The question is which strain along [1-100] under uniaxial stress brings the mean nearest-neighbour distance of Cd2TeSe (P3m1) to 2.6843 Å, within 0.0005 Å. Calculations with PBEsol in SIESTA answer it. Runs are possible only at -3, -2, -1 and 0 %.

The search starts at 0 %. The result is 2.6877 Å. So far the result is too high. Since stretching a crystal usually moves its atoms apart, the next setting is −2 %. It gave 2.6805 Å. The linear estimate from the last two runs is about −0.9 %. The closest setting on offer is −1 %. The result is 2.6840 Å. This matches the target within the tolerance. The search ends here.